### The minimum direct gap of ZrHfO4 (P-4m2) as a function of biaxial strain in the (001) plane

The aim of this series is to determine at which biaxial strain in the (001) plane the minimum direct gap of ZrHfO4 (P-4m2) reaches 4.176 eV, within 0.020 eV. Calculations with LDA in FLEUR MaX-R8.1 are used to answer this. The geometries were not relaxed in the present calculations. They had been relaxed earlier with PBEsol. Runs are possible at 0, +0.5, +1 and +1.5 % and at no other settings.

The initial run was made at +1 % and produced 4.055 eV. The value falls short of the target, but from one run it cannot be told which way to go. A second calculation at 0 % was carried out for this reason and yielded 4.268 eV. A straight line through the last two runs reaches the target at about +0.43 %. The nearest available setting is +0.5 %, which gave 4.167 eV. The search is therefore complete, having required three runs in total.